For WMo2Si6 (C222), the biaxial strain in the (010) plane is varied until the mean nearest-neighbour distance reaches 2.5525 Å, within 0.0030 Å. Each value comes from PBEsol in VASP 6.6.1. The calculations can be run at -1.5, -0.75, 0, +0.75 and +1.5 % and at no other settings.

The search begins at −1.5 %, with a result of 2.5241 Å.

The value so far is too low. Since stretching a crystal usually moves its atoms apart, the next setting is −0.75 %, which gives 2.5389 Å.

From a linear estimate the target lies at about −0.06 %. Running at the nearest setting, 0 %, yields 2.5529 Å.

This is within the tolerance, so the search ends.